**Mean nearest-neighbour distance of CsAuSe (Cmcm) as a function of strain along [100] under uniaxial stress, and where it meets the target**

Using PBE in VASP 6.6.1, I looked for the strain along [100] under uniaxial stress that brings the mean nearest-neighbour distance of CsAuSe (Cmcm) to 2.853 Å, to within 0.001 Å. Keep in mind that we can run it at 0, +1.2, +2.4 and +3.6 %, and at no other setting.

At 0 %, the first calculation gave 2.864 Å.
The first run was at one end of the available settings, and its result came out too high. That leaves only the settings on one side, so the next run used +1.2 %, which gives 2.860 Å.
A straight line through the last two runs reaches the target at about +3.3 %. The nearest setting available is +3.6 %, which gave 2.853 Å.
That meets the target within the tolerance, so there was no need to go further. In all, the search used three runs.